The task is to find the share of Ge replaced by Sn that gives Ge (diamond) a Young's modulus of 104.97 GPa, to within 3.00 GPa. The runs use PBE in the unnamed plane-wave code. Calculations are available only at the following settings: 0, 25, 50, 87.5 and 100 %.

Starting at 87.5 %, the run gives 54.02 GPa. The value is below the target, but the direction is not yet known, so we try 25 %. This gives 83.29 GPa. The direction was right, the step too small. A run at 0 %, further on, gives 104.27 GPa. Here the result meets the tolerance, and the search ends.